Using SevenNet-0 in SevenNet 0.13.0, we calculate the Debye temperature of 11 crystals that contain indium one at a time until we find one at 180.1 K, within 10.0 K. Below is the mean atomic mass of each candidate, which is available before any of the new calculations.

| candidate | mean atomic mass (u) |
|---|---|
| AlIn2As3 (Cm) | 80 |
| In2NiAuPd2 (P3m1) | 116 |
| NaInSe (P4/mmm) | 72 |
| AlIn3P4 (P-43m) | 62 |
| In6SbAs4P (Cm) | 95 |
| ScZn3InO6 (R3m) | 41 |
| In7Sb2P5 (R3m) | 86 |
| AlIn3Au2Sb6 (C222) | 125 |
| Sc2GaInO6 (P-6m2) | 37 |
| ZnIn4CdO8 (F-43m) | 55 |
| In2AsP (P-4m2) | 84 |

A useful guide comes from earlier results for crystals that contain indium: where the mean atomic mass is higher, the Debye temperature is mostly lower.

The search begins with ScZn3InO6, with a Debye temperature of 412.8 K.

The result is above the target, which points to a crystal with a higher mean atomic mass. Next is In6SbAs4P (95 u), giving 183.9 K.

This crystal meets the target within the tolerance, so no further candidates were needed after two runs.